### Tuning the lattice parameter a of CuBSe2 (I-42d) by pressure

Target: lattice parameter a of CuBSe2 (I-42d) equal to 5.195 Å ± 0.008 Å, varying the pressure. Method: r2SCAN, run in VASP. Calculations are available only at the following settings: 0, 3, 6 and 12 GPa.

At 0 GPa the calculation yields 5.289 Å. Present result: too high. Relevant relation: pressure usually shortens the lattice parameters. Next setting: 3 GPa. Result at 3 GPa: 5.241 Å. A straight line through the last two runs reaches the target at about 5.9 GPa. The nearest available setting is 6 GPa, which gives 5.199 Å. The deviation from 5.195 Å is within the tolerance. The search is complete after three runs.